We want to find the thickness of a film with (10-10) faces at which LiI (wurtzite) has a band gap of 4.710 eV, within 0.010 eV. To find it, we use calculations with TPSS, carried out in VASP 6.6.1. These calculations start from structures that had been relaxed with PBE, not with the method used for the values themselves. Calculations are available only at the following settings: 4, 7.9, 11.9 and 15.8 Å.

We start at 7.9 Å and obtain 4.792 eV. Too high, then. One result alone does not show the direction, so the next run is at 15.8 Å. The result is 4.684 eV. Since the target falls between the values at 7.9 Å and 15.8 Å, we try 11.9 Å, which lies between them, and obtain 4.712 eV. That is close enough to 4.710 eV, and the search stops after three runs.